We run VASP with LDA at several values of the strain along [100] under uniaxial stress until the volume per atom of GaIn2P3 (Imm2) lies within 0.01 Å³ of 22.89 Å³. The setup permits runs at -0.75, 0, +0.75 and +1.5 %. No intermediate or further settings enter the calculation.

We begin with a run at 0 %. It gives 22.97 Å³. So far the value is too high. We know that stretching a crystal usually gives it more volume. The next run therefore uses -0.75 % and returns 22.89 Å³. The value falls within the tolerance. We stop the search.